Finding the biaxial strain in the (0001) plane that gives MgSiN2 (P3m1) a target band gap

For MgSiN2 (P3m1), the biaxial strain in the (0001) plane is changed until the band gap comes to 2.699 eV, within 0.010 eV. Method: HSE06. Program: VASP 6.6.1. Geometries were not relaxed here. They were taken from a relaxation with PBE. Runs are available only at 0, +0.5, +1 and +1.5 %.

The search starts at +0.5 %. The result is 2.676 eV.

The value is below the target. With one run the direction is not known, so the second run is at +1.5 %. Result: 2.556 eV.

The last step went the wrong way. The next run is at 0 %, on the other side. It gives 2.733 eV.

The search ends without a match. 0 % and +0.5 % are neighbours, and 2.699 eV falls between their results. Neither is close enough. Closest: +0.5 % at 2.676 eV. Linear interpolation puts the target near +0.30 %.